Controlling the strain normal to the plane of C (diamond) by biaxial strain in the (001) plane

Calculations with PBEsol in GPAW serve to find the biaxial strain in the (001) plane that brings the strain normal to the plane of C (diamond) to 0.46 %, to within 0.04 %. Calculations are available only at -1.6, -0.8, +0.8 and +1.6 %, so the answer must be chosen from these settings.

The first run, at +0.8 %, gives -0.21 %. Because a crystal that is stretched in a plane usually gets thinner across it, a value that is too low calls for a move to -1.6 %. That setting gives 0.43 %. The target of 0.46 % is thereby reached within the tolerance, after two runs in total.